**Finding a suitable lattice parameter a among crystals of space group Fm-3m**

The task is to find which of 9 crystals of space group Fm-3m has a lattice parameter a of 6.2172 Å, within 0.1000 Å. We shall calculate the lattice parameter a with mBEEF in VASP 6.6.1, taking one candidate after another.

For every candidate we already know the mean atomic mass, as shown in the following table.

\begin{tabular}{lr}
\hline
candidate & mean atomic mass (u) \\
\hline
VW3 & 150.6 \\
Sr2TiSnO6 & 43.8 \\
Mg2Sc6O & 37.1 \\
Mg2Sc6C & 36.7 \\
Cu7W & 78.6 \\
InCu7 & 70.0 \\
Mg2Sc6N & 36.9 \\
W3Mo & 161.9 \\
InAg7 & 108.7 \\
\hline
\end{tabular}

For crystals of space group Fm-3m, earlier results suggest that the lattice parameter a is mostly smaller where the mean atomic mass is higher. This is our guide in choosing the next candidate.

First, Sr2TiSnO6: the calculation gives 7.9953 Å. Since the value is too high, we look for a higher mean atomic mass. InAg7 has 108.7 u, and its result is 8.3048 Å. This time the rule of thumb fails: InAg7 is further from the target than before. So mean atomic mass is not all that counts, and we keep going. Since the value is too high, we look for a higher mean atomic mass. W3Mo has 161.9 u, and its result is 6.2716 Å. This is within the tolerance, so this crystal is the one we were looking for.